### Finding a crystal with a chosen band gap among crystals that contain hafnium

The task is to find, among 14 crystals that contain hafnium, one with a band gap of 1.37 eV (within 0.20 eV). Candidates are calculated one by one using WC in GPAW. Before the calculations, each structure was relaxed with PBEsol. The mean atomic mass of each candidate is known in advance and listed here.

```
candidate           mean atomic mass (u)
HfO2 (P3_121)                      70.16
CaHfO2F2 (R3m)                     48.09
Zr3Hf2Al (R32)                    109.61
SrCaHf2O6 (P4/mmm)                 58.07
Mg4ZrHfO8 (C2/m)                   35.35
Hf2NbN3 (P-3m1)                    81.98
HfGeO4 (R-3m)                      52.52
HfSiGeSnO8 (Imm2)                  43.83
HfFeCoNi (Pmm2)                    87.99
Hf3SnSe8 (P-4)                    107.16
HfSi3O8 (C2)                       32.56
Hf3SiO8 (P2/m)                     57.63
SrHfO3 (Cmcm)                      62.82
Sr2HfO4 (I4/mmm)                   59.68
```

We can use a trend seen before in crystals that contain hafnium: a higher mean atomic mass mostly comes with a smaller band gap. It points to the next candidate.

Candidate one is Mg4ZrHfO8, which gives 4.03 eV. That is too high, so next is a crystal with a higher mean atomic mass. This is HfO2, at 70.16 u, and it gives 4.72 eV. This time the mean atomic mass misled, and the result for HfO2 moved away from the target. The search goes on. Since the result is too high, we turn to Zr3Hf2Al, which has a higher mean atomic mass (109.61 u). It gives 0.00 eV. The linear estimate is a mean atomic mass of about 98.16 u. Hf3SnSe8, whose mean atomic mass is 107.16 u, comes nearest and gives 1.24 eV. This is the one. No further candidates are needed.